A target volume per atom of 8.31 Å³ for C (R-3m), within 0.05 Å³, is approached by varying the biaxial strain in the (0001) plane, with each run computed using LDA in VASP. Only the settings -2.4, -1.2, 0, +1.2 and +2.4 % were accessible to the calculations.

At 0 %, a value of 8.82 Å³ is obtained. The value obtained so far was too high. Since stretching a crystal usually gives it more volume, the search was moved to -2.4 %, where 8.34 Å³ was obtained. The result falls within the tolerance, and the search was terminated at this point.